Pressure as a means of setting the lattice parameter a of CdPbAsCl (P3m1)

We seek the pressure at which the lattice parameter a of CdPbAsCl (P3m1) equals 3.519 Å to within 0.007 Å. The calculations use rev-vdW-DF2 as implemented in VASP. Runs are limited to 0, 1.5, 3 and 4.5 GPa, and no intermediate settings are available.

The initial calculation at 4.5 GPa yields 3.429 Å. Physically, pressure usually shortens the lattice parameters. As the value so far is too low, the next run was made with 1.5 GPa, which yields 3.515 Å. The deviation from the target is now within the tolerance. In all, two runs were made.